For In2AsP (I-42d), I look for the thickness of a film with (110) faces that brings the band gap to 0.708 eV, with a tolerance of 0.050 eV. Each run is a PBE calculation in GPAW. I can only run the calculation at the following settings: 4.3, 8.6, 12.9 and 17.2 Å.

A run at 17.2 Å comes first, and it yields 0.585 eV.

At the extreme setting I started from, the result was too low. With just one direction left open, 12.9 Å is next, and it gives 0.731 eV.

That meets the tolerance, and the search is complete.